**Memo: elastic constant C11 requirement and candidate selection among crystals that contain thallium**

This memo reports a search among 11 crystals that contain thallium for one with an elastic constant C11 of 30.7 GPa, to within 2.0 GPa. Candidates are calculated one after another with PBEsol using GPAW 26.7.0. Earlier calculations give the volume per atom for every candidate, as listed below.

| candidate | structure | volume per atom (Å³) |
|---|---|---|
| TlPbI3 | cubic perovskite | 46.8 |
| CsTiTlH6 | P3m1 | 14.6 |
| GaInTl2Se4 | I-42m | 26.1 |
| GaTlSb2 | P-4m2 | 32.2 |
| Tl2IBr | P4/mmm | 38.3 |
| KTlI2 | P-3m1 | 42.0 |
| Na2Tl | P6/mmm | 27.4 |
| Tl3Br2Cl | P-6m2 | 33.6 |
| NaTlGeF6 | F-43m | 15.8 |
| SrTl | CsCl type | 32.4 |
| Y3TlC | Pm-3m | 22.9 |

Guided by earlier results for crystals that contain thallium, where a larger volume per atom mostly came with a lower elastic constant C11, the search picks candidates accordingly.

The first candidate is GaInTl2Se4, and its elastic constant C11 comes out as 48.2 GPa.

That is too high, so a crystal with a larger volume per atom is next: GaTlSb2, with a volume per atom of 32.2 Å³. It gives 74.5 GPa.

GaTlSb2 goes against the rule of thumb, showing that volume per atom does not fully determine the result. Further candidates follow. Next, KTlI2, picked for its larger volume per atom of 42.0 Å³ because the last value was too high. It returns 18.7 GPa.

On a linear estimate, the target corresponds to a volume per atom of about 39.9 Å³. Running Tl2IBr, the closest remaining candidate at 38.3 Å³, gives 29.4 GPa.

This is the crystal the search was looking for, so it ends here.